## Tuning the strain normal to the plane of AlGa4In3As8 (Pm) by biaxial strain in the (001) plane

We search for the biaxial strain in the (001) plane that brings the strain normal to the plane of AlGa4In3As8 (Pm) to 1.41 %, with a tolerance of 0.10 %. Each run uses PET-OMat-S in UPET. The calculations can be set up for the following settings and no others: -2, -1, +1 and +2 %.

The first run, at −1 %, gives 0.67 %.

The value so far is too low. Since a crystal that is stretched in a plane usually gets thinner across it, the next run uses −2 %. It gives 1.36 %.

The deviation from the target of 1.41 % is within the tolerance, so no further runs are needed.